### Tuning the shear strain between [11-20] and [1-100] to reach a chosen minimum direct gap in Si7SnC8 (R3m)

Which shear strain between [11-20] and [1-100] brings the minimum direct gap of Si7SnC8 (R3m) to 2.346 eV? We accept anything within 0.020 eV. To find out, we run GFN1-xTB in tblite. One point on the geometry. The structures come from an earlier relaxation with PBEsol. Nothing between the listed points is computed. The available settings are 0, +2.25, +4.5 and +6.75 %.

The search begins at +4.5 %, which gives 2.139 eV. That is too low. One run does not tell us which way to go, so we try +2.25 %. It gives 2.254 eV.

From a straight line through the last two runs, the target sits at roughly +0.5 %. Running at 0 %, the closest option, gives 2.353 eV. That is close enough to the target. The search took three runs.